Tuning the volume per atom of ZnSnP2 (I-42d) by strain along [001] under uniaxial stress

Target: volume per atom of ZnSnP2 (I-42d) equal to 21.59 Å³, within 0.01 Å³. The strain along [001] under uniaxial stress needed is found from LDA calculations in CP2K. Runs are possible only at the following settings: -0.8, 0, +0.8 and +1.6 %.

A first run at 0 % gives 21.65 Å³.

Because stretching a crystal usually gives it more volume, and the value obtained so far is too high, the search was moved to −0.8 %. This run gave 21.59 Å³. The result lies within the tolerance of the target, so the search was ended after two runs.